Question: at which strain along [001] under uniaxial stress does the uniaxial stress of HfTi3O8 (P2) reach -2.50 GPa, within 0.50 GPa? Calculations with PBEsol in VASP are used to answer it. The available settings are restricted to -2, -1, +1 and +2 %.

At -2 %, the first calculation yields -4.92 GPa. With the result too low, the search turns to the side indicated by physics: more stretching needs more tensile stress. Accordingly, -1 % is run next and returns -2.47 GPa. The value is within the tolerance. The search ends.